# Searching single layers for a target in-plane Young's modulus

Which of these 8 single layers has an in-plane Young's modulus of 55.7 N/m, to within 3.0 N/m? We find out by calculating candidates one after another with PBE+D3(BJ) in VASP 6.6.1. The mean nearest-neighbour distance for each candidate is already known from earlier calculations:

| candidate | mean nearest-neighbour distance (Å) |
|---|---|
| Ge | 2.358 |
| GaSe | 2.463 |
| C | 1.424 |
| InTe | 2.825 |
| LuTlAsCl | 2.815 |
| SnS2 | 2.583 |
| SnSe2 | 2.728 |
| SnO2 | 2.119 |

Within single layers, the in-plane Young's modulus is mostly lower when the mean nearest-neighbour distance is larger, based on earlier results. We lean on that here.

For the first candidate, GaSe, the in-plane Young's modulus is 69.9 N/m. Above target, so on to SnS2, where the mean nearest-neighbour distance is larger (2.583 Å). It gives 69.6 N/m. That is too high, so we move to a crystal with a larger mean nearest-neighbour distance: SnSe2, at 2.728 Å. It gives 59.7 N/m. The straight line through the two most recent results hits the target at about 2.787 Å in mean nearest-neighbour distance. Nearest remaining is LuTlAsCl, at 2.815 Å, giving 51.3 N/m. Closing note on this search. The results so far, read together with the guiding rule, put the mean nearest-neighbour distance of the wanted crystal between 2.728 Å and 2.815 Å. Among the candidates not yet tried, none has a mean nearest-neighbour distance in that range. Nearest so far: 59.7 N/m, for SnSe2.